To find the biaxial strain in the (001) plane at which Sc5GaN6 (C2/m) attains a band gap of 0.89 eV, within 0.01 eV, we performed a series of MS1 calculations with VASP. The crystal structures used in these calculations had been relaxed beforehand with HSE06. Since runs are possible only at 0, +1, +2 and +3 %, the answer is restricted to these values.

Starting at 0 %, we obtain 0.93 eV. With the first run at the edge of the range giving too high a value, the search could continue in one direction only, and the run at +1 % then gave 0.89 eV. This value lies within the tolerance, so the search was complete after two runs.